We seek a crystal among 13 crystals that contain carbon with a longitudinal speed of sound of 9.038 km/s, within 0.200 km/s. The longitudinal speed of sound is computed for one candidate at a time. The calculations use r2SCAN in VASP.

Earlier calculations give the mean nearest-neighbour distance of each candidate. The table lists these values.

```
candidate            mean nearest-neighbour distance (Å)
Zr2CN (P4/mmm)                                      2.32
Ge5C3 (P-43m)                                       2.09
Si5C (P3m1)                                         2.13
SnC (P6_3mc)                                        2.19
TaMo3C4 (Pm-3m)                                     2.19
Si3C (P-4m2)                                        2.06
Zr2CN (Pmmm)                                        2.30
Cd2C (antifluorite)                                 2.53
ZrHfC2 (P4/mmm)                                     2.34
Si2SnC3 (P6_3mc)                                    1.92
Sn5C3 (P-43m)                                       2.33
Ta6CN2 (P312)                                       2.16
Zr2PC (P4/mmm)                                      2.51
```

Among crystals that contain carbon, a larger mean nearest-neighbour distance mostly goes with a lower longitudinal speed of sound. Earlier results show this. We use it to pick the next candidate. First candidate: TaMo3C4, with a longitudinal speed of sound of 7.634 km/s. The value is too low. We choose Si3C, whose mean nearest-neighbour distance is smaller, at 2.06 Å. It returns 9.793 km/s. The value is too high. We choose Si5C, whose mean nearest-neighbour distance is larger, at 2.13 Å. It returns 9.056 km/s. The result meets 9.038 km/s. So this crystal is the answer.